The goal is a density of 6.5 g/cm³, with a tolerance of 0.2 g/cm³, among 11 crystals that contain oxygen. We work through them one by one with SevenNet-0 calculations in SevenNet 0.13.0.

We start with the mean atomic mass, which is known for all of them.

```
candidate	mean atomic mass (u)
Ba3Zr2O7 (I4/mmm)	59
MgO (P4_2/mnm)	20
Y4SiO8 (C2/m)	39
Zn2SiO4 (I-42d)	32
AlBiO4 (P-42_1m)	50
ZnSn5O6 (P-3m1)	63
Si3GeN4O2 (P1)	24
KScHf2O6 (P4/mmm)	54
YNbO4 (Cmmm)	41
LaTaO4 (Cmmm)	64
TiZnBi2O6 (P4/mmm)	63
```

So for crystals that contain oxygen, the earlier results suggest a rule: when the mean atomic mass is higher, the density is mostly higher too. We use that to pick candidates.

For the first run we take YNbO4 and get 4.9 g/cm³. We're under the target, so the next candidate should have a higher mean atomic mass. KScHf2O6 has 54 u, and it comes out at 6.6 g/cm³. This result falls within the tolerance, which makes this crystal the one being looked for.